Which biaxial strain in the (010) plane gives ZrTi3O8 (C222) a minimum direct gap of 3.524 eV, within 0.020 eV? Calculations with HSE06, carried out in VASP, settle this. Before these calculations, all structures had been relaxed with PBE. Runs can be carried out at -1.5, 0, +1.5 and +3 %, and at no other setting.

The initial run is made at 0 % and gives 3.680 eV. Since the value is too high and one run gives no trend, a further run follows at +1.5 %. It gives 3.537 eV. This meets the target of 3.524 eV within the tolerance. Two runs were needed in total.